Our target is a lattice parameter c of 19.111 Å for MoAsBr (R3m), within 0.020 Å. We vary the pressure and calculate each setting with PBE+D3(BJ) in VASP 6.6.1. Here the calculation accepts only a few settings, namely 0, 0.5, 1 and 2 GPa.

A first calculation at 0 GPa gives 19.310 Å.

The last value is too high, and pressure usually shortens the lattice parameters. So we step to 1 GPa, where the calculation returns 19.106 Å.

The result matches 19.111 Å within the tolerance, which ends the search.